I want the biaxial strain in the (001) plane at which TaC (rock salt) has a strain normal to the plane of -0.285 %, to within 0.060 %. To find it, I run PBEsol calculations in VASP. For the calculations, I am limited to -1.6, -0.8, +0.8 and +1.6 %.

I start at -0.8 %, which gives 0.334 %. With the value too high, I use the fact that a crystal that is stretched in a plane usually gets thinner across it and pick +1.6 % next. This gives -0.531 %. I draw a straight line through the last two results. It meets the target near +0.92 %, so I run at +0.8 %, the closest setting, and get -0.287 %. This is within the tolerance, so the search ends here after three runs.